We have 12 crystals of space group P3m1. We want one whose elastic constant C12 is 105.60 GPa, give or take 2.00 GPa. The elastic constant C12 comes from EAM calculations in LAMMPS, one crystal after another. Earlier calculations give the mean nearest-neighbour distance of each candidate:

```
candidate    mean nearest-neighbour distance (Å)
Zr2Ta                                       2.95
Ti2TaW3                                     2.76
Co11Pd3                                     2.51
CoNi3Cu8Ag4                                 2.57
Fe3Ni2Pt                                    2.44
Fe2NiAg                                     2.57
Al3Cu4Ag3                                   2.69
Fe2Co5Pd3                                   2.53
Co2CuAg                                     2.53
TiAlCu                                      2.72
Al2CuPt2                                    2.50
Co7Cu3                                      2.51
```

Earlier results for crystals of space group P3m1 show that a larger mean nearest-neighbour distance mostly goes with a lower elastic constant C12. This guides the choice.

For Al2CuPt2, the first candidate, the elastic constant C12 is 129.93 GPa. Above the target. Next candidate: Al3Cu4Ag3, with a larger mean nearest-neighbour distance of 2.69 Å. Result: 102.72 GPa. This is too low. So the next crystal should have a smaller mean nearest-neighbour distance. We take CoNi3Cu8Ag4, with mean nearest-neighbour distance 2.57 Å. It gives 106.80 GPa. So the search ends with this crystal, close enough to 105.60 GPa.